A target mean nearest-neighbour distance among crystals of three elements

Which of 10 crystals of three elements has a mean nearest-neighbour distance of 2.896 Å, within 0.030 Å, is determined by calculating the mean nearest-neighbour distance for one candidate at a time with CHGNet 0.3.0 in the chgnet package. The table below lists the known mean atomic mass of each candidate.

| candidate | mean atomic mass (u) |
|---|---|
| AlAgS2 (I-42d) | 50 |
| BaIn2As2 (P6_3/mmc) | 103 |
| SrTiO3 (I4/mcm) | 37 |
| Hf4CoP (P4/mcc) | 134 |
| ZnSiAs2 (I-42d) | 61 |
| NiPd2B3 (Cmcm) | 51 |
| ScIn3N4 (R3m) | 56 |
| Ti3MoSi8 (C222) | 39 |
| V2BC (P4/mmm) | 31 |
| Al2BN3 (P3m1) | 18 |

Among crystals of three elements, a higher mean atomic mass has mostly gone with a larger mean nearest-neighbour distance in earlier results. The choice of candidate is guided by this.

Calculation of the first candidate, Ti3MoSi8, yields 2.539 Å. A higher mean atomic mass is sought because the last value is too low. The candidate ZnSiAs2 (61 u) is taken and gives 2.418 Å. The result for ZnSiAs2 moved away from the target, against the rule of thumb, so the mean atomic mass is not all that counts. The search is continued. As the last value lies below the target, BaIn2As2, with a higher mean atomic mass of 103 u, follows. It yields 2.904 Å. The target of 2.896 Å is met, so this is the crystal that was looked for.